**Which share of Mn replaced by W gives MnB2 (R-3m) the wanted lattice parameter c**

For MnB2 (R-3m), we vary the share of Mn replaced by W and calculate the lattice parameter c with SevenNet-l3i5 in SevenNet until it meets 6.50 Å, within 0.04 Å. The available runs cover 0, 50, 75 and 100 % and no other settings.

Starting at 50 %, the calculation gives 7.03 Å.

Too high, and with only one run the right direction is unclear, so we probe 100 %, which returns 7.23 Å.

Since the last step led away from the target, the next run goes to the opposite side, at 0 %, and returns 6.51 Å.

With the result inside the tolerance around the target of 6.50 Å, the search finishes after three runs.